### Finding the strain along [010] under uniaxial stress that gives HfO2 (Pnma) a target band gap

We want to find the strain along [010] under uniaxial stress at which HfO2 (Pnma) has a band gap of 5.5 eV, to within 0.1 eV, using GLLB-SC in GPAW. Structure relaxation was done separately with r2SCAN before the calculations shown here. Only the settings -3, -2, -1 and 0 % are available for runs, so the search is limited to these.

The search begins at -1 %, where the value is 5.9 eV. Because the result is too high and the trend is not yet known, a second calculation follows at -2 %, with 5.7 eV.

The linear estimate from the last two runs is about -3.0 %. The closest setting we can use is -3 %, which yields 5.5 eV. With that, the result sits within the tolerance of the target, and the search closes after three runs.

Taken together, the calculations above make up the following sequence of runs.

```
strain (%)  band gap (eV)
-1                    5.9
-2                    5.7
-3                    5.5
```